Which of 8 crystals that contain gold has a Debye temperature of 153 K, within 7 K? We calculate the Debye temperature one candidate at a time with MACE-MPA-0 in MACE.

The table lists the volume per atom of each candidate from earlier calculations.

<table>
<tr><th>candidate</th><th>volume per atom (Å³)</th></tr>
<tr><td>BaZrAl4Au4 (P4mm)</td><td>20.74</td></tr>
<tr><td>CoAuSi2 (Pmn2_1)</td><td>14.07</td></tr>
<tr><td>Ni3Au (Cu3Au type)</td><td>12.67</td></tr>
<tr><td>CuAu3Sn4 (C2/m)</td><td>22.75</td></tr>
<tr><td>CuAu5Sn6 (C2/m)</td><td>23.13</td></tr>
<tr><td>CuAu2Pd3Sn2 (Pmm2)</td><td>17.12</td></tr>
<tr><td>InCuAu2Sn4 (P2/m)</td><td>24.38</td></tr>
<tr><td>AuPd3SnBi (P3m1)</td><td>18.88</td></tr>
</table>

Earlier results show a trend for crystals that contain gold. A larger volume per atom usually comes with a lower Debye temperature. We choose candidates with this in mind.

We calculate CoAuSi2 first and get 306 K.

Since the result is too high, the next candidate has a larger volume per atom: BaZrAl4Au4, at 20.74 Å³, giving 196 K.

The linear estimate is a volume per atom of about 23.35 Å³. The closest remaining candidate is CuAu5Sn6, at 23.13 Å³, which gives 148 K.

This crystal is the one we were looking for.